Here's the question. At what biaxial strain in the (001) plane does the density of Al5AsP4 (I-4) reach 2.732 g/cm³, within 0.004 g/cm³? We answer it with PBEsol calculations in VASP. We can't pick any setting we like. We can run at -3, -2, -1 and 0 %, and only there.

At 0 %, the result is 2.648 g/cm³. That's our starting point.

Right now we are too low. Here is the physics: stretching a crystal usually lowers its density. That points to -1 %. The result is 2.675 g/cm³.

Put a straight line through those two points. The target sits at roughly -3.1 %. We run -3 %, the nearest setting, and get 2.733 g/cm³.

That is close enough to 2.732 g/cm³. The search is done after three runs.